Using HSE06 in VASP 6.6.1, we look for the biaxial strain in the (001) plane at which ZnPbP2 (I-42d) reaches a mean nearest-neighbour distance of 2.459 Å, allowing 0.001 Å either way. The available settings are 0, +1, +2 and +3 %, and no others can be run.

The first run, at 0 %, gives 2.450 Å. So far the result is too low. The physics helps here: stretching a crystal usually moves its atoms apart. Following that, we go to +1 %, which gives 2.459 Å. With that, the result is inside the tolerance and no further runs are needed.